Goal: a band gap of 1.32 eV, to within 0.10 eV. The candidates are 13 crystals of 5 elements. PBEsol calculations in VASP are run for one at a time.

The mean atomic mass of each candidate is already known:

```
candidate       structure  mean atomic mass (u)
TiNbAl3IrRu4         Amm2                 81.82
Cd3HgPb2Te4Se2         Cm                135.05
Al2In2Sb2PN          P3m1                 71.51
ZrSiGeSnO8           Pmmm                 36.55
SrCaTiSnO6           Pmmm                 39.03
KLaZrTiO6            P2/m                 41.31
Zn2Cd2Hg2Se3S3         Pc                 90.82
AlGa2InBi3As           Cm                122.89
Al4In4SbAs3P4          Cm                 64.85
NaLi2TaSe3S            Cm                 60.85
TaNbTl2S5O           Pmmm                 85.89
TiSn3TeSe3S4          R3m                 74.73
Li2YSbTe2Se2         P2/m                 79.71
```

A rule from earlier results applies to crystals of 5 elements. Those with a higher mean atomic mass mostly have a smaller band gap. So the mean atomic mass guides the choice. For TiSn3TeSe3S4, the first candidate, the calculation gives 0.00 eV. This falls short. A lower mean atomic mass should help, so ZrSiGeSnO8 is tried. Its mean atomic mass is 36.55 u, its result 1.25 eV. The result matches 1.32 eV within the tolerance. The search among the crystals stops here.